Among 9 crystals that contain nitrogen, I look for one with a maximum zone-centre phonon frequency without LO shift of 636 cm⁻¹, allowing 10 cm⁻¹ either way. Each candidate is calculated separately with PBE in Quantum ESPRESSO.

The following list shows the mean atomic mass of all candidates, which is available before the search begins.

```
candidate   structure  mean atomic mass (u)
Si3Ge3N8          P-6                 29.59
InB2PN2          P3m1                 32.57
WMoN2           P-3m1                 76.95
Si3N4           Fd-3m                 20.04
Zn3Si2GeN6       P31m                 34.08
Sc2AlN3        I4/mmm                 26.49
ScInN2         P4/mmm                 46.95
Al2InN3        Cmc2_1                 35.13
LaSc2AlN4        P2/m                 38.98
```

Within crystals that contain nitrogen, the earlier data show that a higher mean atomic mass usually means a lower maximum zone-centre phonon frequency without LO shift. This guides which crystal I look at next.

1. First I calculate Si3Ge3N8, which gives 960 cm⁻¹.
2. The result lies above the target. Next I take ScInN2, with a higher mean atomic mass of 46.95 u, and obtain 491 cm⁻¹.
3. A linear estimate based on the last two results points to a mean atomic mass of about 41.58 u. With 38.98 u, LaSc2AlN4 is the closest candidate left. It gives 634 cm⁻¹.

This crystal meets the requirement, so no further candidates need to be checked.